This section describes a search for the thickness of a film with (001) faces that brings the minimum direct gap of NaBr (rock salt) to 5.283 eV, within a tolerance of 0.007 eV. All runs used HSE06@PBE in GPAW. The crystal structures used here had been relaxed beforehand with PBE. Runs could be performed only at 6, 9.1, 12.1 and 15.1 Å.

Starting at 6 Å, we obtain 5.403 eV. Because the first run was made at an extreme setting and its value came out too high, the search can move in one direction only. With 9.1 Å, the result is 5.307 eV. The last step helped but was not large enough. A run further on, at 12.1 Å, gives 5.284 eV. The result falls within the tolerance, which completes the search after three runs.